## Target mean nearest-neighbour distance of Mg3Al2N4 (C2/c) via control of strain along [001] under uniaxial stress

This search determines the strain along [001] under uniaxial stress that brings the mean nearest-neighbour distance of Mg3Al2N4 (C2/c) to 1.956 Å, within 0.002 Å. Calculations use PBE+D3(BJ) and are performed in VASP. Runs are available only at the following settings: -3, -1.5, 0, +1.5 and +3 %.

The initial calculation at 0 % yields 1.967 Å.
As stretching a crystal usually moves its atoms apart, a value that is too high indicates on which side to continue. The next run uses -1.5 % and yields 1.959 Å.
The target has not yet been reached in the direction of the last step, so the setting is moved further, to -3 %. Result: 1.951 Å.
Result of the search: no suitable setting. The target value 1.956 Å lies between the results for the neighbouring settings -3 % and -1.5 %. Of these, -1.5 % is closer, at 1.959 Å. Interpolating linearly between them places the target near -2.1 %.